## Searching among films that contain selenium for a wanted ionisation energy

Using PBEsol in VASP 6.6.1, we calculate the ionisation energy of 13 films that contain selenium one by one until a value of 5.857 eV, within 0.060 eV, turns up.

We start from the band gap of each candidate, known from earlier calculations:

```
candidate	crystal structure	film	band gap (eV)
Cs2SeBr6(111)	Fm-3m	6.2 Å	2.16
AlAgSe2(110)	I-42d	8.4 Å	1.73
Zn3SeS2(100)	Imm2	5.8 Å	2.17
Mg5Se2S3(010)	Cm	4.1 Å	3.33
Al6SeC3S2(10-10)	P31m	15.5 Å	1.46
MgPbSeS(11-20)	P-6m2	9.9 Å	0.96
ZnHgTeSe(11-20)	P3m1	12.9 Å	0.66
Pb5TeSe4(11-20)	R-3m	4.4 Å	1.43
LiInSe2(010)	Pna2_1	4.2 Å	2.28
SnPb2TeSe2(100)	Imm2	4.4 Å	0.97
BiSbSe3(100)	Pnma	11.6 Å	0.90
NaBiSeS(11-20)	R3m	4.1 Å	2.10
HfSe2(001)	P2_1/c	6.5 Å	1.14
```

We choose candidates with one rule in mind: in earlier results for films that contain selenium, those with a larger band gap mostly had a higher ionisation energy.

1. We start with Mg5Se2S3(010). Its ionisation energy comes out as 6.610 eV.
2. The last value is too high. A smaller band gap points to LiInSe2(010), at 2.28 eV, which gives 6.192 eV.
3. From the last two results, a linear estimate places the target at a band gap of about 1.44 eV. Among the candidates left, Pb5TeSe4(11-20) with 1.43 eV is nearest. It gives 4.802 eV.
4. A straight line through the last two results puts the target at a band gap of about 2.08 eV. Of the remaining candidates, NaBiSeS(11-20) comes closest, with 2.10 eV, and gives 4.843 eV.
5. The result is below the target, which points to a crystal with a larger band gap. For Zn3SeS2(100), with a band gap of 2.17 eV, the value obtained is 5.867 eV.

The result is close enough to 5.857 eV, so we have found the crystal we were after.